For Si2GeN4 (Imma), we look for the biaxial strain in the (001) plane that brings the density to 4.765 g/cm³, within 0.007 g/cm³. The runs are done with PBE in VASP 6.6.1. Runs can only be done at -0.8, 0, +0.8 and +1.6 %. Nothing in between is available.

We start at 0 % and obtain 4.858 g/cm³.

So far the result is too high. It is known that stretching a crystal usually lowers its density. This points to +1.6 % as the next setting, and it gives 4.761 g/cm³. This meets the tolerance, which ends the search after two runs.